For NbMoN2 (P-3m1), we look for the pressure that gives a volume per atom of 9.910 Å³ (within 0.020 Å³). Calculations with PBEsol in VASP 6.6.1 will tell us. Our choice is limited to 0, 5, 10 and 15 GPa. Any other setting is outside what we can compute.

We begin with a run at 0 GPa. It returns 10.183 Å³. Physics tells us that pressure lowers the volume per atom. The value is too high, so we step to 5 GPa. The result is 10.043 Å³. A linear estimate from the last two runs puts the target near 9.7 GPa. We take the closest setting we have, 10 GPa. The result is 9.914 Å³. That meets the tolerance. No further runs are needed.